Candidates are drawn from 8 crystals of space group P3_221, and for each in turn the minimum direct gap is calculated with r2SCAN in VASP 6.6.1. The aim is a value of 6.903 eV, within 0.200 eV. Earlier calculations give the volume per atom of every candidate, as set out in the following table.

| candidate | volume per atom (Å³) |
|---|---|
| TiO2 | 19.8 |
| SiO2 | 12.7 |
| SiSe2 | 25.7 |
| CO2 | 7.2 |
| HgSe | 27.8 |
| HgTe | 32.8 |
| HgS | 25.4 |
| Te | 36.1 |

Among crystals of space group P3_221, a larger volume per atom has mostly gone with a smaller minimum direct gap in earlier results, and the choice is guided by this.

1. The first candidate is HgSe, with a minimum direct gap of 1.293 eV.
2. The result falls short of the target. The next candidate is therefore CO2, whose volume per atom is smaller at 7.2 Å³, and it yields 7.101 eV.

The target is met by CO2, at 7.101 eV, after two runs.